Among 12 crystals of space group R-3 that contain sulfur, we look for one with a formation energy of −1.154 eV/atom, to within 0.040 eV/atom. Candidates are calculated one after another with PBEsol in VASP 6.6.1. For each candidate, the mean atomic mass is already available:

| candidate | mean atomic mass (u) |
|---|---|
| AgSbS2 | 73.4 |
| AgPS2 | 50.7 |
| AgAsS2 | 61.7 |
| Ti3NiS6 | 39.5 |
| MgCr4S6 | 38.6 |
| Li2BiSbS6 | 53.7 |
| InCu6AuS4 | 68.4 |
| AlGaS3 | 38.6 |
| Li2NbOsS6 | 48.9 |
| NdMo6S8 | 65.1 |
| CaMo6S8 | 58.2 |
| YScB2S6 | 34.8 |

Within crystals of space group R-3 that contain sulfur, earlier results show that candidates with a higher mean atomic mass mostly have a higher formation energy. The next candidate is chosen accordingly.

We start with CaMo6S8. The result is −0.978 eV/atom.

Too high, so a lower mean atomic mass is chosen: Li2BiSbS6, at 53.7 u. Result: −0.293 eV/atom.

Contrary to the rule of thumb, Li2BiSbS6 lies further from the target. Hence the mean atomic mass does not decide alone, and the search goes on. To lower the result, YScB2S6 is taken next, with a lower mean atomic mass of 34.8 u. It gives −1.139 eV/atom.

The tolerance is met, and the search ends with this crystal.